**How the biaxial strain in the (111) plane controls the volume per atom of RuGe (P2_13)**

The question here is at which biaxial strain in the (111) plane the volume per atom of RuGe (P2_13) reaches 13.800 Å³, within 0.040 Å³, and we answer it with PBEsol calculations in VASP. Keep in mind, though, that runs are possible at -2, -1, 0, +1 and +2 % and nowhere in between.

The first run is at 0 %, and it comes out at 14.138 Å³. The value so far is too high, and since stretching a crystal usually gives it more volume, the next setting to try is -2 %, which gives 13.775 Å³. That is within the tolerance of the target, so the search stops here. For exactly 13.800 Å³, interpolation between the runs gives about -1.86 %.